The objective is a mean nearest-neighbour distance of 2.4208 Å for Co3Ni4Cu3 (P3m1), to within 0.0020 Å, by adjusting the biaxial strain in the (0001) plane. Each run is a PET-OMat-S calculation in UPET. Only the following settings can be evaluated: -3, -2, -1 and 0 %.

The first run, at 0 %, gives 2.4688 Å. With the result too high, the next setting is chosen on the side indicated by physics: stretching a crystal usually moves its atoms apart. The run at −2 % returns 2.4425 Å. The linear estimate based on the last two runs is approximately −3.7 %. The closest setting that can be used is −3 %, and it yields 2.4221 Å. This meets the tolerance, and the search is complete after three runs.